Which of 10 sheets that contain palladium has a work function of 5.185 eV, within 0.040 eV? To answer this, the work function is calculated with PBE+D3(BJ) in VASP 6.6.1 for one candidate after another.

The following table gives the mean nearest-neighbour distance of the candidates, based on earlier calculations.

\begin{tabular}{lrr}
\hline
candidate & form & mean nearest-neighbour distance (Å) \\
\hline
AlPd4RuI2 & 2 layers & 2.709 \\
Ta2PdSe4S2 & 2 layers & 2.465 \\
Ta2PdS6 & 2 layers & 2.403 \\
Ta2PdSe2S4 & single layer & 2.435 \\
TaNbPdSe6 & 2 layers & 2.532 \\
PdBi2 & 2 layers & 2.967 \\
ScPd5I2 & 2 layers & 2.741 \\
PdAs2 & single layer & 2.713 \\
TaNbPdS6 & 2 layers & 2.401 \\
Ta2PdSe6 & 2 layers & 2.532 \\
\hline
\end{tabular}

Earlier results for sheets that contain palladium show that those with a larger mean nearest-neighbour distance mostly have a smaller work function. This guides the choice of candidates. We start with TaNbPdS6, which gives 5.571 eV. Since the value is too high, the next choice is TaNbPdSe6, with a larger mean nearest-neighbour distance of 2.532 Å. The result is 5.158 eV. This crystal meets the requirement, and the search ends here.